Setting the biaxial strain in the (0001) plane to obtain a given mean nearest-neighbour distance for Al2GaP2N (P3m1)

Calculations with PBEsol in VASP locate the biaxial strain in the (0001) plane at which the mean nearest-neighbour distance of Al2GaP2N (P3m1) comes to 2.141 Å, accepting a deviation of 0.001 Å. We compute this quantity only at -2.25, -1.5, -0.75 and 0 %.

Starting at -1.5 %, we obtain a value of 2.139 Å. The value so far is too low. Since stretching a crystal usually moves its atoms apart, the next run uses 0 %, which gives 2.152 Å. The runs at -1.5 % and 0 % enclose the target. A run at -0.75 %, in between, gives 2.145 Å. The results for -1.5 % and -0.75 % enclose the target of 2.141 Å, but the available settings do not allow a closer approach. The nearest result comes from -1.5 % and equals 2.139 Å. Linear interpolation gives an estimate of about -1.25 % for the target.